Among 9 crystals that contain aluminium, we look for one with a formation energy of −0.280 eV/atom, within 0.030 eV/atom. The formation energy is calculated with PBEsol using the unnamed code, for one candidate after another. The mean atomic mass is already known for every candidate and is listed in the table below.

```
candidate      structure  mean atomic mass (u)
AlGa2InSb2AsP         Cm                  78.8
AlGa2In2As5        I-4m2                  77.1
Sc3Al2InN6          C2/m                  32.3
Al3InN4             P3m1                  31.5
Y3Al2GaIn2N8          Cm                  45.8
TiAlAg              I4mm                  60.9
Y2Al5GaN8         P4/mmm                  30.9
Ti2AlRu3          P4/mmm                  71.0
AlIn2Sb3           P-3m1                 103.7
```

For crystals that contain aluminium, a higher mean atomic mass has mostly gone together with a higher formation energy in earlier results. We use this to decide which candidate to try.

For the first candidate, Y3Al2GaIn2N8, the formation energy is −0.841 eV/atom. Below the target: a higher mean atomic mass is needed, and AlGa2In2As5, at 77.1 u, gives −0.274 eV/atom. With this result the search ends: this crystal is the one that was looked for.